# Finding the pressure that gives CsBr (CsCl type) the lattice parameter a we want

Suppose we want the lattice parameter a of CsBr (CsCl type) to be 4.1412 Å, give or take 0.0200 Å. What pressure is needed? Calculations with r2SCAN, using VASP 6.6.1, will tell us. Each calculation has to use one of the settings listed here: 0, 1.5, 3 and 6 GPa.

A first run at 0 GPa returns 4.3254 Å. At the moment the value is too high. It helps to recall that pressure usually shortens the lattice parameters. Following this, we choose 1.5 GPa, and the result is 4.2136 Å. The last two runs define a straight line, which crosses the target near 2.5 GPa. The closest setting on offer is 3 GPa. It gives 4.1341 Å. This is within the tolerance, so the search ends here.